**Looking among crystals of space group R3m that contain antimony for a given basal-plane lattice thermal conductivity at 300 K**

Aim: find which of 10 crystals of space group R3m that contain antimony reaches a basal-plane lattice thermal conductivity at 300 K of 35 W/(m K), give or take 1 W/(m K). Method r2SCAN, program unnamed, one crystal at a time.

Known mean atomic mass of each candidate:

\begin{tabular}{lr}
\hline
candidate & mean atomic mass (u) \\
\hline
Al2GaIn2Sb5 & 96.2 \\
Al5Sb3P2 & 56.2 \\
Al3GaSb4 & 79.7 \\
Al5SbAs3P & 51.2 \\
Ga4SbAs2P & 72.7 \\
AlIn4Sb5 & 109.5 \\
Al7Sb3As4 & 61.0 \\
Ga7Sb3As4 & 82.4 \\
In7Sb3As4 & 104.9 \\
Al2Ga3Sb5 & 87.2 \\
\hline
\end{tabular}

My choice follows earlier results for crystals of space group R3m that contain antimony, in which a higher mean atomic mass mostly came with a lower basal-plane lattice thermal conductivity at 300 K. I begin with Ga7Sb3As4 and get 22 W/(m K). Below target, so I go to Al5Sb3P2, with a lower mean atomic mass of 56.2 u, and get 31 W/(m K). That is below the target. I move to a lower mean atomic mass and take Al5SbAs3P (51.2 u), which gives 46 W/(m K). No match found. I made three runs in total. The data so far and the search rule suggest the crystal should have a mean atomic mass from 51.2 u to 56.2 u, but every candidate left untried falls outside that range. The closest was Al5Sb3P2 (31 W/(m K)).